On the strain along [001] under uniaxial stress at which ZrTi3Si4Ge4 (C2) attains a set mean nearest-neighbour distance

Target: a mean nearest-neighbour distance of 2.582 Å for ZrTi3Si4Ge4 (C2), within 0.002 Å, reached by adjusting the strain along [001] under uniaxial stress. Each run is a PBEsol calculation in Quantum ESPRESSO. No settings other than -1, -0.5, 0, +0.5 and +1 % are available for runs.

At +1 %, the first result is 2.589 Å. The value so far is too high. Since stretching a crystal usually moves its atoms apart, +0.5 % was run next. It gave 2.581 Å. This result lies within the tolerance, so no further runs are needed. Total: two runs. Exactly 2.582 Å would be expected at about +0.562 %, interpolating between runs.